The aim is to identify which of 13 crystals of space group P3m1 has an effective hole mass of 0.307 mₑ within 0.040 mₑ. Candidates are calculated one after another with r2SCAN in VASP. Relaxed structures from PBEsol served as input for the calculations reported here. Earlier calculations provide the band gap for each candidate. These values are collected below.

```
candidate      band gap (eV)
Mg8Hg4TeSe4S7            1.1
YAuTe2                   0.4
AlBN2                    4.7
Al5InP6                  1.7
CaInAs                   0.4
AlGa2Sb2As               0.6
SiGe2SnO8                3.5
InBSbP                   0.4
MgCd3O4                  0.5
Si4SnC5                  1.1
ScBN2                    2.4
MgZn4O5                  1.4
AlGaInP3                 1.6
```

The choice of candidates is guided by earlier results for crystals of space group P3m1, in which a larger band gap mostly goes with a larger effective hole mass.

A first calculation is made for ScBN2, yielding 1.024 mₑ.

The last result exceeds the target. A candidate with a smaller band gap is therefore calculated: Mg8Hg4TeSe4S7 (1.1 eV), which yields 0.314 mₑ.

This crystal is therefore accepted as the one looked for, and the search is concluded.